For ZrNbCN (P4/mmm), the biaxial strain in the (001) plane is sought at which the volume per atom comes to 11.554 Å³, with a tolerance of 0.010 Å³. Each run is a PBEsol calculation in SIESTA. Calculations are available only at -0.5, 0, +0.5 and +1 %.

Beginning at +0.5 %, the calculation returns 11.655 Å³.

It is known that stretching a crystal usually gives it more volume. Given a result that is too high, the search continued with 0 %, which gave 11.555 Å³.

This lies within the tolerance, and the search ends after two runs.